Using VASP with r2SCAN+rVV10, the elastic constant C12 is calculated for candidates from 9 elemental crystals, one at a time, until one reaches 170.4 GPa within 8.0 GPa.

The volume per atom of each candidate is known from earlier calculations and is listed below.

```
candidate	structure	volume per atom (Å³)
Au	I4/mmm	17.528
In	bcc	26.113
Ru	fcc	13.487
Ta	bcc	18.003
Ti	fcc	17.223
Os	hcp	13.996
Mg	I4/mmm	22.285
Ni	fcc	10.447
Al	hcp	15.913
```

Previous results show a tendency, within elemental crystals, for a larger volume per atom to go with a lower elastic constant C12. This informs the order in which candidates are examined.

First to be calculated is Ni, with an elastic constant C12 of 179.7 GPa. Since the result is above the target, Os is chosen next for its larger volume per atom of 13.996 Å³. Its result is 256.1 GPa. Os does not follow the expected trend: its result is further from the target. The volume per atom alone is therefore not a reliable guide, and the search carries on. With the value above the target, a candidate with a larger volume per atom is needed, and Ta (18.003 Å³) gives 168.1 GPa. That matches the target of 170.4 GPa to within tolerance, so this crystal is the one sought, found after three runs.